For Ag (fcc), the pressure is varied until the lattice parameter a reaches 4.04 Å within 0.01 Å, with each run calculated by PET-OMAD-S in UPET. At settings other than 0, 3, 6 and 9 GPa, no runs could be done.

Starting at 6 GPa gives a value of 3.99 Å.

Up to this point the value was too low. It is known that pressure usually shortens the lattice parameters, so the search moved to 0 GPa and obtained 4.05 Å.

The difference from the target is within the tolerance, and the search was complete after two runs.